The aim of this search is to find the pressure at which the density of NbRu3O8 (Cmmm) reaches 7.04 g/cm³, within 0.01 g/cm³. The question is answered with GFN1-xTB calculations in tblite. The calculations are possible at the settings 0, 2, 4 and 6 GPa and at no others.

As a starting point, a run at 0 GPa yields 6.78 g/cm³. So far the value is too low. Since pressure raises the density, the next setting should lie on the side that corrects this, and 2 GPa was chosen. It gave 6.87 g/cm³. A straight line through the last two results reaches the target at about 5.8 GPa. The nearest available setting is 6 GPa, which gives 7.04 g/cm³. This result lies close enough to the target, so no further runs are needed.